Screening crystals of space group R3 that contain germanium for their transverse speed of sound

Using MACE-MPA-0 in MACE, we calculate the transverse speed of sound of 10 crystals of space group R3 that contain germanium one by one until a value of 2.77 km/s, within 0.04 km/s, is found. As a starting point, earlier calculations supply the mean nearest-neighbour distance of each candidate, summarised below.

```
candidate      mean nearest-neighbour distance (Å)
Zn4Si3GeO12                                   1.85
MnCo3Ge3Pb                                    2.43
Ni8Si7Ge                                      2.36
Zr3Ge3N8                                      1.91
Ir8Si7Ge                                      2.48
Cu4SiGeSn2O12                                 1.93
Pd3RuSi3Ge                                    2.51
ZnGeSn2O6                                     2.11
Pt3RuSi3Ge                                    2.51
Ni3RuSi3Ge                                    2.38
```

For crystals of space group R3 that contain germanium, earlier results indicate that the transverse speed of sound is mostly lower where the mean nearest-neighbour distance is larger. The choice of candidates follows this trend.

Our first calculation is for Zn4Si3GeO12, and the result is 4.54 km/s. Too high. Following the rule of thumb, we move to a larger mean nearest-neighbour distance and calculate Ir8Si7Ge (2.48 Å), which gives 2.74 km/s. With this value inside the tolerance, the search is complete after two runs, and this crystal is the one sought.